**How the biaxial strain in the (0001) plane must be set to reach the wanted maximum zone-centre phonon frequency without LO shift in Li2TaNbS6 (R3)**

Find the biaxial strain in the (0001) plane that brings the maximum zone-centre phonon frequency without LO shift of Li2TaNbS6 (R3) to 437.0 cm⁻¹ within 0.5 cm⁻¹. Calculations use PBE in the unnamed plane-wave code. Restrict the search to -2, -1, 0, +1 and +2 %, since these are the only settings at which runs can be carried out.

The first run, at 0 %, gives 441.6 cm⁻¹.

Too high, but the direction cannot be judged from one point. A second run at -1 % gives 443.8 cm⁻¹.

A straight line through the last two runs reaches the target at about +2.1 %. The nearest available setting is +2 %, which gives 437.1 cm⁻¹.

That lies within the tolerance, and the search is complete after three runs.